The runs below search 9 crystals of four elements for one with a transverse speed of sound of 3.21 km/s, within 0.05 km/s. Candidates are taken in turn, and each is calculated with SevenNet-l3i5 in SevenNet 0.13.0. Values of the volume per atom for all candidates, taken from earlier calculations, appear in the following table.

| candidate | structure | volume per atom (Å³) |
|---|---|---|
| Ba6GaBiO2 | P4/mmm | 34.003 |
| Sr2Li2AlSn | P6_3mc | 28.334 |
| MgTiInC | P-6m2 | 16.620 |
| AlGaInN3 | P2_1 | 12.590 |
| Ti2WMoSi4 | Pmm2 | 14.919 |
| BaCaHf2O6 | Pmm2 | 14.424 |
| CaZnSn2O6 | R3 | 12.925 |
| BaSrCuP2 | Cmc2_1 | 27.288 |
| Zr2Hf3NO4 | R3m | 12.277 |

The choice of candidates followed a trend seen in earlier results for crystals of four elements, where a larger volume per atom mostly comes with a lower transverse speed of sound. A first calculation, for Ba6GaBiO2, returns 1.50 km/s. The value falls short, so BaCaHf2O6 is calculated next, as its volume per atom of 14.424 Å³ is smaller. This gives 3.23 km/s. That result matches the target of 3.21 km/s, so this crystal is the one that was sought.